### Data for crystals of four elements: locating a given minimum direct gap

Calculations with r2SCAN in GPAW 26.7.0 are used to find, among 9 crystals of four elements, one whose minimum direct gap is 1.207 eV within 0.200 eV. Candidates are taken one at a time. The following table lists the volume per atom of the candidates, drawn from calculations carried out earlier.

| candidate | volume per atom (Å³) |
|---|---|
| NaLiSiH6 (F-43m) | 9.469 |
| GeSnSeS3 (Ima2) | 22.569 |
| RbCaScN2 (P-4m2) | 23.701 |
| Sc2GeSnO7 (Cm) | 13.344 |
| KMgScH6 (P-6m2) | 10.172 |
| Y2BeP2S (P-6m2) | 25.044 |
| Ba2ZnWO6 (Fm-3m) | 13.482 |
| Ga3InSbAs3 (Cm) | 25.685 |
| YSc2InO6 (R3) | 12.556 |

In earlier results for crystals of four elements, a smaller minimum direct gap was mostly found where the volume per atom was larger. This relation, limited to crystals of four elements, is used to select candidates.

For YSc2InO6, the first candidate, the minimum direct gap comes out at 4.358 eV. The value is too high. A crystal with a larger volume per atom is taken next, Ga3InSbAs3 (25.685 Å³), and gives 0.380 eV. A linear estimate from the last two results places the target at a volume per atom of about 22.956 Å³. The nearest remaining candidate is GeSnSeS3, at 22.569 Å³, which yields 0.482 eV. Too low, so the search moves to a smaller volume per atom. Ba2ZnWO6, at 13.482 Å³, yields 3.554 eV. Summary of the unsuccessful search: according to the rule used and the results to date, the required volume per atom lies between 13.482 Å³ and 22.569 Å³. No candidate left untried falls in that range. Closest value: 0.482 eV, obtained for GeSnSeS3.